We searched 9 crystals of space group P-43m that contain antimony for a Young's modulus of 61.2 GPa within 7.0 GPa, running MACE-MPA-0+D3(BJ) in MACE on one candidate at a time. From earlier calculations, the candidates had the following values of volume per atom:

```
candidate    volume per atom (Å³)
Al4Sb3As                   27.160
GaIn3Sb4                   33.138
Ti4Co4Sb3As                15.988
Ga3InSb4                   30.196
Ti4Co4SbAs3                15.089
In4SbP3                    27.963
La4Pt4Bi3Sb                26.575
In4Sb3P                    32.303
La4Pt4BiSb3                25.887
```

We relied on a trend seen earlier for crystals of space group P-43m that contain antimony, where those with a larger volume per atom mostly had a lower Young's modulus.

1. For the first candidate, Ti4Co4SbAs3, the Young's modulus came out as 215.1 GPa.
2. To bring the value down, we picked In4SbP3, with a larger volume per atom of 27.963 Å³, and obtained 62.5 GPa.

With this result the crystal was identified, and the search was complete.